Problem: find the shear strain between [001] and [100] for which the mean nearest-neighbour distance of Nb4CN3 (Cmmm) is 2.1681 Å, within 0.0020 Å. Method: calculations with r2SCAN, carried out in VASP 6.6.1. Calculations can only be carried out at the following settings: 0, +1.5, +3 and +4.5 %.

The search begins with a run at 0 %, which gives 2.1810 Å.

Next comes +1.5 %, which gives 2.1733 Å. It is chosen because the first run, made at the extreme setting, gave a value that was too high, so only settings on the opposite side are left to try.

A straight line through the last two runs reaches the target at about +2.5 %. The nearest available setting is +3 %, which gives 2.1645 Å.

Between the neighbouring settings +1.5 % and +3 % the result passes the target of 2.1681 Å, but neither of them lands within the tolerance. Of the two, +3 % comes closest, giving 2.1645 Å. Drawing a straight line between the two results, the target would be reached at about +2.4 %.